# Search over strain along [010] under uniaxial stress for a target volume per atom of Mg3Sb2As2P2 (Cmm2)

I searched for the strain along [010] under uniaxial stress that gave Mg3Sb2As2P2 (Cmm2) a volume per atom of 26.774 Å³ within 0.007 Å³, calculating each setting with r2SCAN in VASP. Only the settings -0.5, 0, +0.5 and +1 % were available for runs, so I could not check anything in between.

I started at +1 %, which gave 26.790 Å³. The result so far was too high, and stretching a crystal usually gives it more volume. That pointed to 0 % as the next setting, which gave 26.716 Å³.

The target was bracketed by the runs at 0 % and +1 %. A run at +0.5 %, between those, gave 26.754 Å³. The search ended without a match. 26.774 Å³ lay between the results for the neighbouring settings +0.5 % and +1 %, yet both missed it by more than the tolerance. I reported +1 %, which gave 26.790 Å³, as the closest. Linear interpolation between the two put the target at roughly +0.78 %.

For reference, these were all the runs, in the order they were done:

```
strain (%)  volume per atom (Å³)
1                         26.790
0                         26.716
0.5                       26.754
```